We ask at which biaxial strain in the (0001) plane the density of states near the Fermi level of TiFe2 (P6_3/mmc) reaches 1.216 states/eV per atom, within 0.007 states/eV per atom, and answer this with PBEsol calculations in GPAW 26.7.0. It should be kept in mind that the calculations were restricted to -4.5, -3, -1.5 and 0 %.

The first run, at -4.5 %, gives 1.196 states/eV per atom. With the extreme setting already giving too low a value, the search can only proceed in one direction. The next run therefore uses -3 %, and the value it gives is 1.231 states/eV per atom. The settings -4.5 % and -3 % are neighbours in the available range, and the target of 1.216 states/eV per atom lies between their results, yet neither result falls within the tolerance. The closest is -3 %, with 1.231 states/eV per atom. A straight line between the two results would reach the target at about -3.6 %.